## On the choice of strain along [1-100] under uniaxial stress for a given volume per atom of Co2AgAu (P-6m2)

This search seeks the strain along [1-100] under uniaxial stress for which Co2AgAu (P-6m2) has a volume per atom of 14.924 Å³, with a tolerance of 0.005 Å³. Each run is a MACE-MPA-0 calculation performed in MACE 0.3.16. Within this study, a crystal can be evaluated at 0, +0.75, +1.5 and +2.25 % only.

A first calculation is made at +1.5 % and returns 14.893 Å³. So far the value is too low. It is known that stretching a crystal usually gives it more volume. The search therefore moves to +2.25 %, and the result is 14.926 Å³. With this result inside the tolerance, the search is complete after two runs. Interpolated between the runs, the setting that gives exactly 14.924 Å³ lies near +2.205 %.